## Tuning the shear strain between [001] and [110] to reach a chosen mean nearest-neighbour distance in SiO2 (rutile)

Which shear strain between [001] and [110] brings the mean nearest-neighbour distance of SiO2 (rutile) to 1.7679 Å? We accept anything within 0.0008 Å. To find out, we run PBEsol in VASP. Nothing between the listed points is computed. The available settings are 0, +1.5, +3 and +4.5 %.

At +3 %, the first run gives 1.7576 Å. That is too low. One run does not tell us which way to go, so we try +1.5 %. It gives 1.7628 Å. Draw a straight line through the last two runs. It hits the target at about 0.0 %. The nearest setting we can use is 0 %, and it gives 1.7680 Å. That is close enough to the target. The search took three runs.